Finding a crystal with a target formation energy among crystals of space group P4/mmm that contain palladium

Among 8 crystals of space group P4/mmm that contain palladium, which has a formation energy of −0.06 eV/atom, within 0.01 eV/atom? To find out, we calculated the formation energy of one candidate at a time with PBEsol in GPAW 26.7.0.

Below, the candidates are listed together with their volume per atom from earlier calculations.

| candidate | volume per atom (Å³) |
|---|---|
| Fe6PdPt | 12.503 |
| FeNiPd2 | 12.997 |
| FeCo2Pd | 11.891 |
| ZrCu2Pd | 14.761 |
| CoPdSi4 | 14.062 |
| FePdPt2 | 14.286 |
| Hg2Pd | 21.747 |
| Co2NiPd | 11.633 |

For crystals of space group P4/mmm that contain palladium, earlier results indicate that the formation energy is mostly lower where the volume per atom is larger. The choice of candidates follows this trend.

1. For the first candidate, Co2NiPd, the calculation yields a formation energy of 0.08 eV/atom.
2. The value lies above the target. A crystal with a larger volume per atom is therefore next: CoPdSi4, whose volume per atom is 14.062 Å³. It gives −0.45 eV/atom.
3. The linear estimate based on the last two results is a volume per atom of about 12.275 Å³. We therefore calculated Fe6PdPt, whose volume per atom of 12.503 Å³ is the closest among those left, and obtained 0.03 eV/atom.
4. From the last two results, a straight line suggests a volume per atom of about 12.795 Å³. The nearest candidate still available is FeNiPd2, with 12.997 Å³, and its result is −0.06 eV/atom.

This crystal satisfies the target of −0.06 eV/atom, which ends the search.